For Pd4SiGe (P-6m2), runs with MACE-MPA-0 in MACE were used to locate the pressure that gives a density of 10.3 g/cm³ ± 0.1 g/cm³. Calculations are available only at the following settings: 0, 3, 6 and 9 GPa.

A first calculation at 6 GPa gives 10.1 g/cm³. As pressure raises the density, and the value obtained so far was too low, the search continued with 9 GPa. The result was 10.3 g/cm³. This is within the tolerance, and the search ends here.